# Choosing the biaxial strain in the (001) plane to tune the band gap of Sr2ZrO4 (I4/mmm)

At which biaxial strain in the (001) plane does the band gap of Sr2ZrO4 (I4/mmm) reach 3.568 eV, within 0.010 eV? Calculations with r2SCAN in VASP 6.6.1 answer this. Runs are available only at 0, +0.8, +1.6 and +2.4 %.

The run at +1.6 % comes first and gives 3.596 eV. The value is too high. With only one point, the direction is unclear, so we try 0 %, which gives 3.752 eV.

The last step went the wrong way, so the next run is at +2.4 %, on the other side. It gives 3.524 eV. No setting meets the target. +1.6 % and +2.4 % are neighbouring settings whose results bracket 3.568 eV, but neither is within tolerance. The closest is +1.6 %, with 3.596 eV, and a straight line between the two reaches the target at about +1.91 %.